The goal is a crystal with a maximum zone-centre phonon frequency without LO shift of 719.6 cm⁻¹, within 20.0 cm⁻¹, from a pool of 9 crystals of four elements. Calculations with SevenNet-l3i5, run in SevenNet 0.13.0, check the candidates one by one.

Each candidate's mean nearest-neighbour distance has been calculated before. The values are as follows.

| candidate | mean nearest-neighbour distance (Å) |
|---|---|
| TiSi3SnC3 (P3m1) | 2.0123 |
| LiTa2AgO6 (R3) | 2.0163 |
| Sr2RuS2O2 (Imm2) | 2.3160 |
| Nb2VCN2 (I4mm) | 2.1095 |
| ScZrVMn (Pmmm) | 2.8082 |
| InTlTeSe (Ima2) | 2.9356 |
| SrZrAl2O6 (I-42m) | 1.9969 |
| MnFeW4B4 (P4/m) | 2.1446 |
| SrCaSn2O6 (I-42m) | 2.1696 |

Earlier results for crystals of four elements show that those with a larger mean nearest-neighbour distance mostly have a lower maximum zone-centre phonon frequency without LO shift. This guides the choice of the next candidate.

For InTlTeSe, the first candidate, the result is 191.8 cm⁻¹. The result is too low. Aiming higher, we pick a candidate with a smaller mean nearest-neighbour distance, namely MnFeW4B4 with 2.1446 Å, and obtain 552.3 cm⁻¹. The value falls short, which calls for a smaller mean nearest-neighbour distance. Next comes SrZrAl2O6, with 1.9969 Å, and it yields 720.0 cm⁻¹. This is the crystal the search was looking for, found after three runs.